For Ta2CS (R-3m), the density depends on biaxial strain in the (10-10) plane. The aim is a value of 12.960 g/cm³, within 0.020 g/cm³. The calculations are done with PET-OMAD-S in UPET. The settings at which a calculation may be performed are restricted to -3.6, -2.4, -1.2 and 0 %.

The search begins at 0 %. There the value is 12.540 g/cm³.

So far the result was too low. It is known that stretching a crystal usually lowers its density. That pointed to −2.4 % as the next setting. The run gave 12.829 g/cm³.

The last two runs give a straight line. That line hits the target at roughly −3.5 %. So the next run is at −3.6 %. It yields 12.965 g/cm³.

The value is close enough to the target. No further runs are needed.